The biaxial strain in the (100) plane at which the density of Mo4Te3SeS4 (Cm) reaches 6.81 g/cm³, within 0.01 g/cm³, is sought by calculations with SevenNet-l3i5+D3(BJ) in SevenNet 0.13.0. No settings other than -1.6, -0.8, 0, +0.8 and +1.6 % can be used for runs.

At +0.8 %, a value of 6.66 g/cm³ is obtained in the first run. Because stretching a crystal usually lowers its density, and the value so far is too low, the search was moved to 0 %. A value of 6.73 g/cm³ was found. The last two runs, joined by a straight line, point to about −0.91 %. The nearest setting that can be used is −0.8 %, where 6.81 g/cm³ is found. This is within the tolerance, and the search ends after three runs.